The band gap of NaAuC2N2 (R-3) as a function of pressure: search for the target value

Sought is the pressure at which NaAuC2N2 (R-3) has a band gap of 0.7 eV, within 0.1 eV. Calculations with PBEsol in Quantum ESPRESSO 7.5 are used. Only 0, 2.5, 5 and 10 GPa are supported as settings for new runs.

At 0 GPa, a value of 1.2 eV is obtained. With the end of the range already tried and found too high, the remaining settings all lay on one side. Of these, 5 GPa was chosen next. It gave 0.3 eV. A straight line through the last two runs reaches the target at about 2.8 GPa. The nearest available setting is 2.5 GPa, which gives 0.7 eV. With this, 0.7 eV is matched within the tolerance after three runs, and the search is closed.